We search 10 tellurium-doped crystals for a gap between filled and empty levels of 0.675 eV, within 0.030 eV, calculating one candidate at a time with PBE+D3(BJ) in VASP. From earlier calculations we already have the change in volume per atom of each candidate, and we put them in a table.

<table>
<tr><th>candidate</th><th>crystal structure</th><th>defect</th><th>change in volume (%)</th></tr>
<tr><td>W2SeS3</td><td>P3m1</td><td>Te-doped, cell of 24 atoms</td><td>3.09</td></tr>
<tr><td>Sn2SeS3</td><td>P3m1</td><td>Te-doped, cell of 24 atoms</td><td>2.55</td></tr>
<tr><td>GaInSe2</td><td>R3m</td><td>Te-doped, cell of 28 atoms</td><td>1.64</td></tr>
<tr><td>ZrSe2</td><td>CdI2 type</td><td>Te-doped, cell of 27 atoms</td><td>1.29</td></tr>
<tr><td>GaIn3Se2S2</td><td>R3m</td><td>Te-doped, cell of 32 atoms</td><td>1.40</td></tr>
<tr><td>HfSn4Se3S7</td><td>Cm</td><td>Te-doped, cell of 30 atoms</td><td>1.37</td></tr>
<tr><td>MoSeS</td><td>P-3m1</td><td>Te-doped, cell of 24 atoms</td><td>2.83</td></tr>
<tr><td>WSe2</td><td>P6_3/mmc</td><td>Te-doped, cell of 24 atoms</td><td>1.57</td></tr>
<tr><td>Ga4Se3S</td><td>P3m1</td><td>Te-doped, cell of 32 atoms</td><td>1.64</td></tr>
<tr><td>Ta2PdBr3N3</td><td>Cm</td><td>Te-doped, cell of 27 atoms</td><td>0.40</td></tr>
</table>

If we look at earlier results for tellurium-doped crystals, a larger change in volume per atom mostly comes with a larger gap between filled and empty levels. We choose the next candidate with that in mind.

We try Te-doped GaInSe2 first and find 0.322 eV.

Too low. We move to a larger change in volume per atom and take Te-doped Sn2SeS3, whose change in volume per atom is 2.55 %. It gives 0.512 eV.

That lands too low. We choose Te-doped W2SeS3, which has a larger change in volume per atom of 3.09 %, and get 0.711 eV.

A straight line through the last two results puts the target at a change in volume per atom of about 2.99 %. Of the crystals left, Te-doped MoSeS comes nearest, at 2.83 %, and gives 0.662 eV.

Here we find it: this is the crystal we are after.